The question is at which share of Pd replaced by Pt the lattice parameter a of PdSe2 (Pa-3) reaches 6.2333 Å, within 0.0010 Å. Calculations with r2SCAN in the unnamed plane-wave code answer it. Runs are available only at 0, 25, 50, 75 and 100 %.

Starting at 0 %, the calculation gives 6.2367 Å. The starting setting was the most extreme one available. Its value exceeded the target. Settings on the far side do not exist, so the search moved the other way. With 25 %, the value is 6.2331 Å. The target of 6.2333 Å is reached within the tolerance. The search ends here after two runs. Between the runs, interpolation gives about 23.6 % for exactly 6.2333 Å.